The aim here is to find the number of layers for which PbO (P4/nmm) has an ionisation energy of 4.40 eV, within 0.01 eV, using rVV10 calculations in the unnamed plane-wave code. Runs are limited to 1, 2, 3 and 4 layers, and no intermediate settings are available.

The first run, at 4 layers, gives 4.36 eV. A value that is too low at the outermost setting leaves only one direction for the search. The next run therefore used 3 layers, and the value obtained was 4.39 eV. This lies within the tolerance, and the search is complete after two runs in total.